Which of 10 crystals of space group R3m that contain sulfur has a maximum zone-centre phonon frequency without LO shift of 315.4 cm⁻¹, within 10.0 cm⁻¹? To answer this, I calculated the maximum zone-centre phonon frequency without LO shift of one candidate after another with SevenNet-l3i5+D3(BJ) in SevenNet. The volume per atom of each candidate is known from earlier calculations and is listed below.

```json
[
  {"candidate": "CeZrS2O2", "volume per atom (Å³)": 19.165},
  {"candidate": "Mg4Cd3Se3S4", "volume per atom (Å³)": 25.020},
  {"candidate": "In2SeS", "volume per atom (Å³)": 28.328},
  {"candidate": "Ga2CS", "volume per atom (Å³)": 15.745},
  {"candidate": "In2CS", "volume per atom (Å³)": 20.684},
  {"candidate": "GaInS2", "volume per atom (Å³)": 24.001},
  {"candidate": "KNbS3", "volume per atom (Å³)": 23.049},
  {"candidate": "MoSeS", "volume per atom (Å³)": 18.260},
  {"candidate": "Zn4CdS5", "volume per atom (Å³)": 20.558},
  {"candidate": "Al2CS", "volume per atom (Å³)": 15.223}
]
```

To choose among the candidates, I relied on earlier results for crystals of space group R3m that contain sulfur: in these, the maximum zone-centre phonon frequency without LO shift is mostly lower where the volume per atom is larger. Starting with CeZrS2O2, I obtain 509.5 cm⁻¹. Since the result exceeds the target, the next candidate has a larger volume per atom. I took GaInS2 (24.001 Å³) and obtained 312.2 cm⁻¹. With this result, the crystal meets the target value 315.4 cm⁻¹, and no further candidates were needed.